## Searching among films with (11-20) faces that contain phosphorus for a chosen surface energy

Which of 9 films with (11-20) faces that contain phosphorus has a surface energy of 0.874 J/m², within 0.010 J/m²? Calculations with MACE-MPA-0+D3(BJ) in MACE are run for one candidate at a time.

The table below lists the mean nearest-neighbour distance for each candidate. These values come from earlier calculations.

```
candidate           crystal structure    film  mean nearest-neighbour distance (Å)
Cd2PCl(11-20)                    P3m1   4.3 Å                                2.512
AlInP2(11-20)                     R3m   8.1 Å                                2.386
Al5As3P2(11-20)                   R3m   4.0 Å                                2.363
Ga2In3As3P2(11-20)                R3m   4.2 Å                                2.445
Al4GaSb4P(11-20)                  R3m   8.5 Å                                2.548
Al3P2N(11-20)                    P3m1   5.4 Å                                2.083
Al2SbP(11-20)                    P3m1  12.3 Å                                2.418
InP(11-20)                   wurtzite   6.3 Å                                2.531
In3AsP2(11-20)                   P3m1   6.2 Å                                2.544
```

Earlier work on films with (11-20) faces that contain phosphorus links the mean nearest-neighbour distance to the surface energy inversely. Where the mean nearest-neighbour distance is larger, the surface energy mostly falls. This guides the selection.

The first candidate is Al2SbP(11-20). Its surface energy comes out as 0.651 J/m². Since the result is too low, a candidate with a smaller mean nearest-neighbour distance is chosen. AlInP2(11-20) has a mean nearest-neighbour distance of 2.386 Å and gives 0.878 J/m². It meets the target of 0.874 J/m² within the tolerance. The search ends after two runs.